The question here is the pressure at which SiC (P3m1) attains a lattice parameter a of 3.07 Å, within 0.01 Å, and it is answered by calculations with PBE in VASP. Runs could be performed at 0, 5, 10 and 15 GPa and at no other settings.

At 0 GPa, the first run yields 3.09 Å.
Here the value was too high, and pressure usually shortens the lattice parameters. The next setting chosen on that basis was 10 GPa, giving 3.05 Å.
Drawing a straight line through the last two results puts the target near 5.0 GPa, so the next run is at 5 GPa, the closest setting available. It gives 3.07 Å.
With 3.07 Å at 5 GPa, the search ends after three runs.